Which of 11 crystals of space group P3m1 has a maximum zone-centre phonon frequency without LO shift of 608 cm⁻¹, within 20 cm⁻¹? To answer this, PBE calculations in Quantum ESPRESSO were run for one candidate at a time. The table below records the mean nearest-neighbour distance of each candidate, taken from earlier calculations.

\begin{tabular}{lr}
\hline
candidate & mean nearest-neighbour distance (Å) \\
\hline
HfSi5C6 & 1.9200 \\
Y3GaN4 & 2.1619 \\
MgSnP2 & 2.5078 \\
YAlO3 & 1.9586 \\
AlWN2 & 1.9084 \\
Hg3SeS2 & 2.6120 \\
AlGa2SbAs2 & 2.5182 \\
LaAgTeO & 2.4766 \\
LiYSO & 2.1860 \\
GaInN2 & 2.0159 \\
Zn2SeS & 2.3879 \\
\hline
\end{tabular}

Earlier results for crystals of space group P3m1 showed that those with a larger mean nearest-neighbour distance mostly had a lower maximum zone-centre phonon frequency without LO shift. This trend guided the choice of candidates.

The first calculation, for LiYSO, returned 481 cm⁻¹. Since the value fell short of the target, GaInN2 was chosen for its smaller mean nearest-neighbour distance of 2.0159 Å. Its result was 623 cm⁻¹. With this result inside the tolerance, the crystal was identified and no further candidates were examined. The search used two runs.